**Search over biaxial strain in the (001) plane for a set band gap in La2TaAsO8 (Cm)**

This entry looks for the biaxial strain in the (001) plane at which La2TaAsO8 (Cm) has a band gap of 2.52 eV, within 0.02 eV. The runs use PBEsol in Quantum ESPRESSO. Calculations can be run at -3, -2, -1 and 0 % and at no other settings.

The first calculation is done at 0 %. It gives 2.19 eV.

The first run sat at the edge of the available settings. It came out too low. Settings on only one side are left to try. The run with −1 % gives 2.21 eV.

Still short of the target, though the last step helped. The search goes on to −3 %. There the value is 2.53 eV.

That is within the allowed distance from 2.52 eV. The search is complete.